Matching a desired lattice thermal conductivity at 300 K among crystals that contain fluorine

One of 9 crystals that contain fluorine is wanted with a lattice thermal conductivity at 300 K of 2.54 W/(m K), within 0.60 W/(m K). Candidates are calculated one at a time with PBEsol, using GPAW. Previous calculations supply the starting point here, namely the transverse speed of sound of each candidate:

| candidate | structure | transverse speed of sound (km/s) |
|---|---|---|
| CaHgF4 | P4/mmm | 2.115 |
| KMgF3 | cubic perovskite | 3.876 |
| MgF2 | rutile | 4.016 |
| CsMgF3 | cubic perovskite | 2.919 |
| AlF3 | R-3c | 4.395 |
| RbMgF3 | cubic perovskite | 3.377 |
| CsCaF3 | cubic perovskite | 2.642 |
| CaClF | P4/nmm | 3.086 |
| CdF2 | fluorite | 2.188 |

In earlier calculations on crystals that contain fluorine, a higher transverse speed of sound has mostly been accompanied by a higher lattice thermal conductivity at 300 K, which gives the search a sensible direction.

First in line is RbMgF3, with a calculated lattice thermal conductivity at 300 K of 4.95 W/(m K).

The value lies above the target. A lower transverse speed of sound is needed, and CaClF, with 3.086 km/s, gives 3.33 W/(m K).

A linear estimate places the target at a transverse speed of sound of around 2.944 km/s, so the next candidate is CsMgF3, whose transverse speed of sound is 2.919 km/s. It gives 3.64 W/(m K).

The result for CsMgF3 moved away from the target, against the rule of thumb, so the transverse speed of sound is evidently not all that counts. The search goes on. Being too high, the result points towards a lower transverse speed of sound, so CsCaF3 is tried next. Its transverse speed of sound is 2.642 km/s, and it yields 2.41 W/(m K).

The result sits close enough to the target to settle the matter, and the search ends with this crystal after four runs.